Which of 9 crystals of space group P2_1/m has an electronic permittivity of 6.07, within 0.10? We calculate the electronic permittivity one candidate at a time with PBEsol in the unnamed plane-wave code. Earlier calculations provide the band gap of each candidate, listed below.

| candidate | band gap (eV) |
|---|---|
| Sc2Si2O7 | 4.64 |
| Th2BrN2Cl | 2.31 |
| CsPH2O4 | 5.29 |
| NaHO | 3.00 |
| TiSnO3 | 2.02 |
| Y2Si2O7 | 5.21 |
| La2Si2O7 | 4.90 |
| CsAsH2O4 | 4.06 |
| KClO3 | 5.39 |

Earlier results for crystals of space group P2_1/m show that those with a larger band gap mostly have a lower electronic permittivity, and this guides the choice.

The search begins with Sc2Si2O7. Its electronic permittivity is 3.78. The result is too low, so we move to a crystal with a smaller band gap: NaHO, with 3.00 eV. It gives 2.43. Against the rule of thumb, NaHO takes us further from the target. The band gap is clearly not all that counts, and we go on. We are below the target and move to a smaller band gap: TiSnO3, at 2.02 eV, yields 6.11. With this result the crystal matches 6.07, and the search stops after three runs.